This search looks for the thickness of a film with (110) faces at which the mean nearest-neighbour distance of InN (zinc blende) equals 2.147 Å, to within 0.004 Å. All runs are done with PBE in Quantum ESPRESSO. Runs can only be done at 3.6, 7.1, 10.7 and 14.3 Å.

The search starts at 14.3 Å. The result is 2.157 Å. The result of the first run, taken at an end of the available settings, is too high. This leaves the settings on one side only. With 7.1 Å, the calculation gives 2.130 Å.

The results at 7.1 Å and 14.3 Å bracket the target. The next run is at 10.7 Å, in between, and gives 2.146 Å. That lies within the tolerance around the target of 2.147 Å. The search stops here.

For reference, the runs described so far are listed below in their original order.

```
thickness (Å)	mean nearest-neighbour distance (Å)
14.3	2.157
7.1	2.130
10.7	2.146
```